We seek the thickness of a film with (001) faces at which GeO2 (P4_12_12) has a band gap of 2.058 eV, within 0.004 eV. The answer comes from PBE calculations in Quantum ESPRESSO 7.5. The available settings are 5.5, 7.3, 9.1 and 11 Å. No others can be used.

We start at 5.5 Å. The result is 2.143 eV. The search started from an extreme setting. That run gave a value that was too high. All remaining settings therefore lie on one side. The next choice was 9.1 Å, which gave 2.084 eV. The value moved the right way but has not reached the target. We continue to 11 Å. It yields 2.055 eV. The value falls within the tolerance. The search took three runs in all.